### Which of the crystals that contain phosphorus has the minimum direct gap we want

Which of 10 crystals that contain phosphorus has a minimum direct gap of 0.76 eV, within 0.05 eV? To find out, we run PBE+D3(BJ) calculations in CP2K, one candidate per run.

We can write down the volume per atom for each candidate, since earlier calculations already give it:

```
candidate    structure  volume per atom (Å³)
Al2GaB3P3N3       P31m                 11.49
Ga2SbP           P-4m2                 24.52
BaCd2P2          P-3m1                 25.45
Al4AsP3          P-43m                 20.89
B3SbP2            Imm2                 13.32
GaIn3P4          P-43m                 24.37
Al2Ga3As4P         R3m                 22.44
GaAlP2             R3m                 20.31
Al3As2P          I-4m2                 21.99
AlInAsP           Pmm2                 24.18
```

Because earlier results for crystals that contain phosphorus show a larger volume per atom mostly paired with a smaller minimum direct gap, the volume per atom guides which candidate to try. First up is Ga2SbP, at 0.30 eV. Below the target. Next is GaAlP2, whose volume per atom is smaller at 20.31 Å³, giving 1.90 eV. Taking a straight line through the last two results, the target lands at a volume per atom near 23.31 Å³, so we try Al2Ga3As4P, at 22.44 Å³, and get 0.87 eV. The value is too high. A crystal with a larger volume per atom is taken next, AlInAsP (24.18 Å³), and gives 1.03 eV. So AlInAsP is a step the wrong way, which tells us there's more to this than the volume per atom. To bring the value down I need a larger volume per atom, so I calculate GaIn3P4 (24.37 Å³) and find 0.74 eV. So the search is over, since this crystal is the one being looked for.